Solution: choosing the biaxial strain in the (001) plane that gives ScPO4 (I4_1/amd) its wanted maximum zone-centre phonon frequency without LO shift

Question: which biaxial strain in the (001) plane gives ScPO4 (I4_1/amd) a maximum zone-centre phonon frequency without LO shift of 1047 cm⁻¹, within 1 cm⁻¹? It is answered by runs with PBEsol in VASP. Only the following settings are available: -1, -0.5, 0, +0.5 and +1 %.

At −1 %, the first run gives 1063 cm⁻¹. Result of the first run: too high, at an extreme setting. That leaves the settings on one side only. Next: −0.5 %, which gives 1058 cm⁻¹. The straight line through the last two points meets the target near +0.60 %. Next, then, is +0.5 %, with 1051 cm⁻¹. Drawing a straight line through the last two results puts the target at about +1.07 %, so +1 % is run next and gives 1047 cm⁻¹. Here the result meets the target of 1047 cm⁻¹ within the tolerance, and the search is finished.